# Finding a crystal with a given formation energy among crystals of 5 elements

The search covers 15 crystals of 5 elements, with the goal of a formation energy of −1.608 eV/atom within 0.100 eV/atom. One candidate at a time is calculated with SevenNet-l3i5, run in SevenNet.

The mean nearest-neighbour distance of each candidate is already known from earlier calculations and is listed in the table below.

```
candidate	mean nearest-neighbour distance (Å)
KNaTaNbO6 (R3)	2.088
Ba3ZrRuSnO9 (Amm2)	2.221
Ga5InSb3As2P (Cm)	2.530
KSrZrNbO6 (F-43m)	2.208
BaCNClO (P2_1/m)	1.930
GaIn5SbAs4P (Cm)	2.609
ZnCu2GeTe3Se (P1)	2.504
Hf2Si4GeSnO16 (P-4m2)	1.715
CsHf2AlS5O (Amm2)	2.319
TaNb3In2Ge4Sb2 (I4mm)	2.757
BaSrHfSnO6 (P4/n)	2.213
Cd4Si3GeAs4P4 (P1)	2.388
Na4Zn4Sb2AsP (I4mm)	2.766
NbCr2Al2MoC2 (P3m1)	2.219
HfTiTaNbO8 (Cmm2)	2.025
```

Among crystals of 5 elements, a larger mean nearest-neighbour distance has mostly gone together with a higher formation energy in earlier results, and the search uses this as a guide. The first calculation, for BaSrHfSnO6, yields a formation energy of −2.801 eV/atom. The result lies below the target, so the next choice is ZnCu2GeTe3Se, with a larger mean nearest-neighbour distance of 2.504 Å. This gives −0.237 eV/atom. A straight line through the last two results puts the target at a mean nearest-neighbour distance of about 2.348 Å. Of the crystals left, CsHf2AlS5O comes nearest (2.319 Å), and it gives −1.531 eV/atom. This is the crystal the search was looking for, so no further candidates need to be checked.